For Pt (fcc), the share of Pt replaced by Au is sought at which the density of states near the Fermi level comes to 0.430 states/eV per atom (within 0.050 states/eV per atom). Calculations with r2SCAN in VASP 6.6.1 were used for this. Apart from 12.5, 50, 75 and 100 %, no settings are accessible to the runs.

A first calculation was made at 12.5 %, giving 1.229 states/eV per atom.

The first run was made at an extreme of the available settings, and its result was too high. Only settings on one side therefore remain, so 75 % was tried next. This gave 0.415 states/eV per atom.

That lies within the tolerance, and no further runs were needed.

If the runs are interpolated, exactly 0.430 states/eV per atom corresponds to about 73.8 %.